This record follows a search for the strain along [0001] under uniaxial stress that brings the minimum direct gap of BaTiFe2O6 (R3) to 1.50 eV, within 0.01 eV. All runs used r2SCAN in VASP. Results can be looked up for the settings -1, 0, +1 and +2 %, but not for any intermediate setting.

A first calculation at +2 % yields 1.45 eV. The first run was made at an extreme setting, and the result was below the target. Only one side of the range is left to try. With +1 % the value is 1.50 eV. With this result the target of 1.50 eV is met, and the search ends.